Among 9 crystals of space group Cm, the aim is to find one with a band gap of 1.237 eV, within 0.200 eV, calculating one candidate at a time with HSE06 in the unnamed code. Prior to the calculations reported here, each structure was relaxed with r2SCAN. Listed below is the mean atomic mass of each candidate, which is already known.

| candidate | mean atomic mass (u) |
|---|---|
| Ga6Sb5As | 91.84 |
| CdCu2SiTe3Se | 91.17 |
| AlIn4Sb5 | 109.51 |
| Ga2SiGeO7 | 32.01 |
| In2SiGeO7 | 40.21 |
| Al6AsN5 | 25.57 |
| CaCuAuSn2 | 107.60 |
| Y3Ga2InN6 | 50.42 |
| Al2SiGeO7 | 24.24 |

For crystals of space group Cm, earlier results indicate that a higher mean atomic mass usually comes with a smaller band gap. The search uses this as a guide. A first calculation for AlIn4Sb5 yields 0.639 eV. To bring the value up, the next candidate is Ga6Sb5As, whose mean atomic mass is lower at 91.84 u. The result is 0.261 eV. Against the rule of thumb, Ga6Sb5As lands further from the target, which shows that mean atomic mass alone does not decide the outcome. The search goes on. With the value too low, CdCu2SiTe3Se follows, having a lower mean atomic mass of 91.17 u. It gives 1.217 eV. This crystal is therefore the one that was sought.